The question is which of 15 crystals of space group Pmmn has a formation energy of -2.23 eV/atom, within 0.06 eV/atom. Candidates were calculated one after another with PBE+D3(BJ) using VASP. The following table gives the mean nearest-neighbour distance of the candidates, taken from earlier calculations.

```
candidate  mean nearest-neighbour distance (Å)
VMoS4                                     2.35
HfNCl                                     2.28
CuTe                                      2.59
ZrBrN                                     2.35
NbWSe4                                    2.55
TiBrO                                     2.20
VClO                                      2.08
TaMoS4                                    2.42
WMoS4                                     2.40
TiPBr                                     2.48
VBrO                                      2.13
TaWSe4                                    2.55
GaSBr                                     2.46
TaMoSe4                                   2.55
Nb2O5                                     1.86
```

Among crystals of space group Pmmn, a larger mean nearest-neighbour distance has been found in earlier results to go mostly with a higher formation energy, and the choice of candidates was guided accordingly.

The search was begun with HfNCl, for which -1.96 eV/atom was obtained.

As the value exceeded the target, TiBrO, whose mean nearest-neighbour distance is smaller at 2.20 Å, was calculated next and gave -2.25 eV/atom.

This crystal is thus the one that was looked for, and no further candidates were calculated.